What we set out to find was the strain along [010] under uniaxial stress that brought the volume per atom of ZrVMn (Imma) to 15.38 Å³ within 0.01 Å³, using PBE calculations in VASP. Only the settings -0.75, 0, +0.75 and +1.5 % are admissible for the calculations.

We started at +1.5 % and got 15.49 Å³. At this point the value was too high. We knew that stretching a crystal usually gives it more volume, so we moved to 0 %, which gave 15.42 Å³. A straight line through the last two runs reached the target at about -0.86 %. The nearest setting available was -0.75 %, and it gave 15.38 Å³. So we had hit the target within the tolerance and stopped.